Here is how I searched the 15 crystals of space group P4/mmm for one with a transverse speed of sound of 2.076 km/s, to within 0.080 km/s. Each transverse speed of sound was calculated separately with PET-OMat-S in UPET.

The following table gives the mean nearest-neighbour distance of all the candidates, as found in earlier calculations.

\begin{tabular}{lr}
\hline
candidate & mean nearest-neighbour distance (Å) \\
\hline
BaHfAl2O6 & 2.010 \\
Co9Ni2Pt & 2.483 \\
AlCu2Mo3 & 2.658 \\
TaVCN & 2.132 \\
Fe2Co5Ni & 2.479 \\
Ru3WSi2 & 2.543 \\
Al4CoNiCu2 & 2.510 \\
GeSnTeSe & 2.998 \\
FeNi2Mo & 2.534 \\
NaLaAsI & 3.095 \\
AlCu2Mo & 2.571 \\
FeNiAu2 & 2.711 \\
Nb2Cu & 2.611 \\
HfFePd6 & 2.763 \\
TiTaPb2O6 & 2.157 \\
\hline
\end{tabular}

The choice was guided by earlier results for crystals of space group P4/mmm, where those with a larger mean nearest-neighbour distance mostly have a lower transverse speed of sound.

The first candidate was BaHfAl2O6, with a transverse speed of sound of 3.982 km/s.

This was too high, which called for a larger mean nearest-neighbour distance. I chose HfFePd6 at 2.763 Å, and the result was 2.519 km/s.

A linear estimate from the last two results gives a mean nearest-neighbour distance of roughly 2.991 Å, so I took GeSnTeSe, the nearest of those left at 2.998 Å, and got 2.042 km/s.

That makes this crystal the one being looked for, and the search stops here.